Calculations with vdW-DF-C09, done in SIESTA 5.4.2, are used to find the pressure at which the lattice parameter a of AlAuTeSe (Pmm2) comes to 3.989 Å, within a tolerance of 0.004 Å. For reference, the available settings are 0, 2, 4, 6 and 8 GPa, and no others.

The first run, at 8 GPa, gives 3.964 Å. It is known that pressure usually shortens the lattice parameters. With the current value too low, the next setting to try is 6 GPa, which yields 3.987 Å. The value of 3.987 Å at 6 GPa is close enough to 3.989 Å, so the search ends here after two runs.